Here is our question. Which of 12 crystals that contain carbon has an elastic constant C44 of 35.5 GPa, within 5.0 GPa? We calculate the elastic constant C44 for one candidate at a time, using SevenNet-0 in SevenNet 0.13.0.

We already know the volume per atom for every candidate from earlier calculations. Here they are.

| candidate | volume per atom (Å³) |
|---|---|
| Si8Ge5C (R3m) | 20.0 |
| NbSiC2 (P-4m2) | 12.4 |
| Zr2HfCN2 (P-3m1) | 12.4 |
| Si3Sn2C5 (P3m1) | 12.8 |
| NbAl4C4 (P-3m1) | 11.6 |
| AlIn3C2O2 (P3m1) | 15.8 |
| TiTaNbC3 (P-3m1) | 11.0 |
| HfCrC2 (R-3m) | 10.4 |
| ScTaC2 (R-3m) | 12.1 |
| TaNb5C3N3 (P-62m) | 11.2 |
| TiNbC2 (P4/mmm) | 10.9 |
| Hf4C3O (R-3m) | 12.4 |

Earlier work on crystals that contain carbon gives us a hint. If the volume per atom is larger, the elastic constant C44 is mostly lower. We follow this hint when choosing.

We start with TiTaNbC3. The calculation gives 165.2 GPa.

The result is above what we want. We turn to Si8Ge5C, which has a larger volume per atom of 20.0 Å³. Its calculation gives 36.0 GPa.

This is the crystal we were looking for. The search stops here.